This report covers a search for the share of As replaced by P that gives Al2SbAs (R3m) a lattice parameter a of 7.263 Å within 0.007 Å, based on r2SCAN calculations in the unnamed code. Runs can only be made at the following settings: 0, 33.3, 66.7 and 100 %.

The first run, at 33.3 %, gives 7.213 Å.

The result lies below the target. A second run at 100 % is made to find the direction and yields 7.124 Å.

The step was in the wrong direction. A run at 0 %, on the other side, returns 7.258 Å.

The search ends here, since the result is close enough to the target. Total: three runs.

Below is the complete list of runs, in the order in which they were performed.

| share replaced (%) | a (Å) |
|---|---|
| 33.3 | 7.213 |
| 100 | 7.124 |
| 0 | 7.258 |